At which biaxial strain in the (001) plane does the mean nearest-neighbour distance of NbMoN2 (Cm) reach 2.154 Å within 0.002 Å? Determined by calculations with PBEsol in Quantum ESPRESSO. The available settings are limited to -2, -1, 0, +1 and +2 %.

Run 1 at 0 %: 2.169 Å. As stretching a crystal usually moves its atoms apart, a value that is too high points to -2 %. That run gives 2.135 Å.

By a straight line through the last two runs, the target lies at about -0.9 %. Run at -1 %, the nearest available: 2.154 Å. That matches 2.154 Å within tolerance, and the search stops here, after three runs.